A target volume per atom of 26.0 Å³ for Hg3SeS2 (P3m1), within 0.2 Å³, is approached by varying the pressure, with each run computed using PBE in Quantum ESPRESSO. The search was confined to the discrete settings 0, 2, 4 and 6 GPa.

At 4 GPa, a value of 26.3 Å³ is obtained. The value obtained so far was too high. Since pressure lowers the volume per atom, the search was moved to 6 GPa, where 25.5 Å³ was obtained. No setting meets the tolerance. The neighbouring settings 4 GPa and 6 GPa give results either side of the target of 26.0 Å³, but neither lies close enough. The nearer is 4 GPa, with 26.3 Å³, and a straight line between the two results reaches 26.0 Å³ at about 4.8 GPa.